### Finding a given formation energy among crystals that contain aluminium

We look for a formation energy of −1.00 eV/atom, within 0.05 eV/atom, among 9 crystals that contain aluminium. Each candidate gets its own PBEsol calculation in VASP 6.6.1.

We start from earlier calculations of the mean nearest-neighbour distance. The table gives it for every candidate.

```
candidate   structure  mean nearest-neighbour distance (Å)
AlGa2As3           Pm                                 2.45
TiAl6Ni          C2/m                                 2.62
SrZrAl2O6        Imm2                                 1.96
ScAlInN3         C2/m                                 2.14
AlCd7          P4/mmm                                 3.06
Al2Ga2AsP3       Fmm2                                 2.37
Al3NiPtRh        P3m1                                 2.53
RbAlBr4        P2_1/c                                 2.60
Al3InAs2P2      P-4m2                                 2.43
```

We rely on a trend seen in crystals that contain aluminium. There, the formation energy is mostly higher when the mean nearest-neighbour distance is larger. The trend applies only to crystals that contain aluminium. First comes TiAl6Ni. The calculated formation energy is −0.28 eV/atom. Above target. We move to a smaller mean nearest-neighbour distance and calculate Al3InAs2P2, at 2.43 Å. This gives −0.42 eV/atom. The result is above the target, so we pick a crystal with a smaller mean nearest-neighbour distance. This is ScAlInN3, with 2.14 Å. It yields −0.99 eV/atom. This crystal meets the target. No further candidates are needed.